We have 12 crystals that contain sodium. We want one whose density is 1.234 g/cm³, give or take 0.100 g/cm³. The density comes from CHGNet 0.3.0+D3(BJ) calculations in the chgnet package, one crystal after another.

The mean atomic mass is already known for each candidate. The table lists it.

| candidate | structure | mean atomic mass (u) |
|---|---|---|
| NaNO3 | R-3c | 17.00 |
| NaBF4 | Cmcm | 18.30 |
| NaLi3Ta2Nb2O12 | Cm | 39.18 |
| Na2PtC2 | P-3m1 | 53.02 |
| KNaMnF4 | I4mm | 27.57 |
| Cs2NaLaCl6 | Fm-3m | 64.04 |
| KNaF2 | R-3m | 25.02 |
| CsNaF2 | R-3m | 48.47 |
| NaBH4 | F-43m | 6.31 |
| Cs2NaYCl6 | Fm-3m | 59.04 |
| NaBH4 | P4_2/nmc | 6.31 |
| NaCl | rock salt | 29.22 |

We use a trend from earlier results. In crystals that contain sodium, the density is mostly higher when the mean atomic mass is higher.

We calculate Cs2NaLaCl6 first. It gives 3.213 g/cm³.

Above the target. Next candidate: NaCl, with a lower mean atomic mass of 29.22 u. Result: 2.249 g/cm³.

Since the result is too high, we choose a crystal with a lower mean atomic mass. This is NaNO3, at 17.00 u. Its result is 2.268 g/cm³.

The result for NaNO3 moved away from the target. This goes against the rule of thumb. So mean atomic mass is not all that counts. The search goes on. Since the result is too high, we choose a crystal with a lower mean atomic mass. This is NaBH4 (F-43m), at 6.31 u. Its result is 1.184 g/cm³.

So the search ends with this crystal, close enough to 1.234 g/cm³.